The question addressed here is what uniaxial strain along z gives TiAl (P4/mmm) a pressure of 1.3 GPa, within 0.2 GPa. It is answered by a sequence of r2SCAN calculations in the unnamed code. Calculations are available only at the following settings: -3, -2.5, -2, -1.5, -1 and -0.5 %.

The first run, at -1.5 %, gives 1.9 GPa.

So far the result is too high. It is known that stretching a crystal lowers the pressure in it. The search therefore moves to -1 %, which yields 1.2 GPa. The target is thus met at -1 %, with a value of 1.2 GPa. The search took two runs.